The question is which pressure gives MgZnO2 (P3m1) a minimum direct gap of 1.864 eV, to within 0.020 eV, and it is answered by PBE calculations in VASP. Calculations are available only at 0, 5, 10 and 15 GPa, so the answer has to be chosen from among these settings.

At 0 GPa, the first run gives a value of 1.717 eV.

We started at one end of the available settings, and the value there is too low. Only the settings on the opposite side can help, so the next run uses 5 GPa and yields 1.813 eV.

A straight line through the last two runs reaches the target at about 7.7 GPa. The nearest available setting is 10 GPa, which gives 1.897 eV.

Since no further setting lies between 5 GPa and 10 GPa, and neither of their results is within the tolerance of the target, no setting satisfies the condition. The closest is 10 GPa, which gives 1.897 eV. Linear interpolation between the two results suggests that 1.864 eV would be met at about 8.0 GPa.